# Identifying a crystal with a required formation energy among crystals that contain lanthanum

This section describes a search among 13 crystals that contain lanthanum for a formation energy of -2.10 eV/atom (tolerance 0.10 eV/atom). Candidates were calculated sequentially with PBE in VASP. The following table lists, for each candidate, the volume per atom established in earlier calculations.

```
candidate,structure,volume per atom (Å³)
La2RuBiO6,R3,15.2
NaLaRu2O6,Fm-3m,12.1
La4Co2Sn5,C2/m,26.3
NaLaZr2O6,I-42m,13.8
LaMg2,Immm,28.0
LaZnNi,P-62m,20.1
LaYSb2,R-3m,32.4
La2TiS2N2,P-6m2,19.2
LaYCl6,P-3,25.9
LaAl2Co,Cmcm,19.7
NaLaRu2O6,Amm2,12.0
KLaMgWO6,F-43m,12.6
La2LuAl3O9,Cmmm,10.7
```

Among crystals that contain lanthanum, a larger volume per atom has in earlier results mostly gone with a higher formation energy. The selection of candidates was guided accordingly.

The first calculation, for La4Co2Sn5, yields a formation energy of -0.62 eV/atom. Being above the target, this result points to a smaller volume per atom. La2RuBiO6, with 15.2 Å³, was therefore calculated next and gives -2.13 eV/atom. This crystal meets the requirement, and no further candidates were examined.